The task is to find the pressure at which LiZr2Hf (Pmm2) has a density of 7.292 g/cm³, to within 0.030 g/cm³. Calculations with PBEsol, performed in VASP 6.6.1, provide the answer. Only the settings 0, 1.5, 3, 4.5 and 6 GPa can be used in the calculations.

Starting at 3 GPa, the value comes out as 7.605 g/cm³. Because the current value is too high and pressure raises the density, the setting is moved accordingly. The run at 0 GPa gives 7.312 g/cm³. The target of 7.292 g/cm³ is reached at 0 GPa, with 7.312 g/cm³, after two runs in total.